## Matching a wanted minimum direct gap within a set of films with (010) faces

Among 12 films with (010) faces, one with a minimum direct gap of 2.13 eV, within 0.07 eV, is sought. Calculations with PBEsol in Quantum ESPRESSO 7.5 are run one candidate at a time.

The mean nearest-neighbour distance of every candidate is known from earlier calculations. We list them below.

| candidate | crystal structure | film | mean nearest-neighbour distance (Å) |
|---|---|---|---|
| ZrTiS4(010) | P2_1/m | 5.5 Å | 2.332 |
| AlIn5As6(010) | Cm | 19.2 Å | 2.559 |
| Ba2LaTaO6(010) | C2/m | 6.1 Å | 2.127 |
| AlInO3(010) | Cc | 6.1 Å | 1.786 |
| Al2GaP2N(010) | – | 12 Å, N at the surface | 2.164 |
| Ga3InP4(010) | Cm | 7.8 Å | 2.355 |
| InBr(010) | Cmcm | 18.1 Å | 2.983 |
| Pb5SeS4(010) | Immm | 8.9 Å | 2.875 |
| ZrTiPb2O6(010) | Amm2 | 16.0 Å | 2.029 |
| HfTiO4(010) | P2_1/m | 7.7 Å | 1.853 |
| GaAuO3(010) | Cc | 12.5 Å | 1.913 |
| Ba2LaNbO6(010) | C2/m | 9.1 Å | 2.149 |

Earlier results for films with (010) faces show a trend. Those with a larger mean nearest-neighbour distance mostly have a smaller minimum direct gap. We use this to guide the choice.

We start with Ga3InP4(010), which gives 1.62 eV.

The result is below the target. The next choice is Al2GaP2N(010), with a smaller mean nearest-neighbour distance of 2.164 Å. It gives 0.74 eV.

The result for Al2GaP2N(010) went the wrong way. The mean nearest-neighbour distance is clearly not the only factor. The search goes on. Since the value is too low, we move to a smaller mean nearest-neighbour distance. The candidate is AlInO3(010) (1.786 Å), which gives 2.15 eV.

This crystal is the one we looked for. The search ends here.